### Target band gap within crystals that contain tellurium

Which of 10 crystals that contain tellurium has a band gap of 2.27 eV, within 0.05 eV? The band gap is calculated with GLLB-SC in GPAW 26.7.0, one candidate at a time. Structures were relaxed beforehand with PBE. The candidates and their known mean atomic masses:

```
candidate           mean atomic mass (u)
Zn4TeS3 (P-43m)                     60.7
CdPbTeSe (Pmm2)                    131.5
Zn5Te2Se2S (Cm)                     77.2
Pb6Te3Se2S (C2)                    151.3
Mg2TeSe (P4/nmm)                    63.8
Zn2Pb4Te5Se (Pm)                   139.7
MgTe (zinc blende)                  76.0
Cd2TeS (P-4m2)                      96.1
Ge3TeSeS (Cm)                       76.1
Cd4Te3Se (P-43m)                   113.9
```

Earlier results show a pattern for crystals that contain tellurium. Those with a higher mean atomic mass mostly have a smaller band gap, which guides the next pick.

The search starts with Zn2Pb4Te5Se, which gives 1.25 eV.

Too low. Next comes Cd4Te3Se, with a lower mean atomic mass of 113.9 u, giving 1.13 eV.

The result for Cd4Te3Se moved away from the target, against the rule of thumb. Mean atomic mass is not all that counts. The search goes on. To bring the value up, Zn5Te2Se2S follows, whose mean atomic mass of 77.2 u is lower. Result: 1.63 eV.

Too low, so next is Zn4TeS3, with its lower mean atomic mass (60.7 u). It comes out at 2.29 eV.

The match to 2.27 eV identifies this crystal as the one sought. Four runs were made in all.